Which strain along [100] under uniaxial stress gives CoPtSiGe (Pmc2_1) a volume per atom of 14.288 Å³? A result within 0.008 Å³ counts as a hit. Runs are made with SevenNet-l3i5 in SevenNet. The calculations can be done only at -4.5, -3, -1.5 and 0 %.

At 0 %, the first run gives 14.353 Å³.

Our value is too high. It is known that stretching a crystal usually gives it more volume. This points to −1.5 % as the next setting. With −1.5 %, the value is 14.308 Å³.

The last step went the right way but not far enough. So we go further, to −3 %. It gives 14.266 Å³.

The target, 14.288 Å³, falls between the results for −3 % and −1.5 %. No setting lies between these two. Neither result is close enough. The best available is −1.5 %, which gives 14.308 Å³. Linear interpolation puts the target at about −2.2 %.